**Searching crystals that contain vanadium for a chosen mean nearest-neighbour distance**

The task is to find which of 11 crystals that contain vanadium has a mean nearest-neighbour distance of 1.8103 Å, within 0.0200 Å. We shall calculate the mean nearest-neighbour distance with PET-OMat-S in UPET, taking one candidate after another.

Before we start, here is the mean atomic mass of each candidate, which is known in advance.

| candidate | structure | mean atomic mass (u) |
|---|---|---|
| Ti2V2CN | I-4m2 | 37.27 |
| VWCN | P2/m | 65.20 |
| V4SeS7 | R3m | 42.26 |
| Nb3VC2N2 | Cm | 47.71 |
| VIr2W | Imma | 154.81 |
| VMo4Si2Ge | I4/mcm | 70.44 |
| HfV2Co2 | I4/mmm | 79.65 |
| VCrP2 | P-3m1 | 41.22 |
| CaV2C2 | P4mm | 33.20 |
| VPdPt | Fmm2 | 117.48 |
| V3Al3N8 | R3 | 24.70 |

Among crystals that contain vanadium, a higher mean atomic mass has mostly gone with a larger mean nearest-neighbour distance in earlier results, and this helps us decide what to try next.

The first candidate is VWCN. Its mean nearest-neighbour distance comes out as 2.1147 Å. That is too high, so we pick a crystal with a lower mean atomic mass: V3Al3N8, whose mean atomic mass is 24.70 u. It gives 1.7973 Å. This lies within the tolerance, so we have found our crystal after two runs.